# Search among germanium-doped crystals for a target substitution energy

Target: a substitution energy of 0.85 eV, within 0.10 eV. Candidates: 12 germanium-doped crystals. Each is calculated in turn with rev-vdW-DF2 in VASP. Known change in volume per atom, taken from earlier calculations, per candidate:

```
candidate,crystal structure,defect,change in volume (%)
C,P6_3/mmc,"Ge-doped, cell of 36 atoms",5.42
MoTe2,P6_3/mmc,"Ge-doped, cell of 24 atoms",2.08
MnPS3,C2/m,"Ge-doped, cell of 30 atoms",2.03
AlAgSb2Te5,P3m1,"Ge-doped, cell of 36 atoms",0.48
HfTe2,CdI2 type,"Ge-doped, cell of 27 atoms",-1.94
ZrSe2,CdI2 type,"Ge-doped, cell of 27 atoms",-1.79
AlB3N4,Pm,"Ge-doped, cell of 32 atoms",3.00
SbSI,Pnma,"Ge-doped, cell of 24 atoms",-0.78
HgSe,P3_221,"Ge-doped, cell of 24 atoms",-0.84
SnBiSbTe4,R3m,"Ge-doped, cell of 28 atoms",-2.20
CrSiTe3,R-3,"Ge-doped, cell of 30 atoms",0.20
Sb2S3,C2/m,"Ge-doped, cell of 30 atoms",-2.13
```

Among germanium-doped crystals, those with a larger change in volume per atom mostly have a higher substitution energy. The search uses this.

The search starts with Ge-doped CrSiTe3. The result is 0.09 eV.

The result is below the target. Ge-doped AlAgSb2Te5 has a larger change in volume per atom (0.48 %) and is tried next. It gives 0.58 eV.

Too low, so the search moves to a larger change in volume per atom. Ge-doped MnPS3 has 2.03 % and gives 0.84 eV.

This is the one that was looked for, with the target of 0.85 eV met.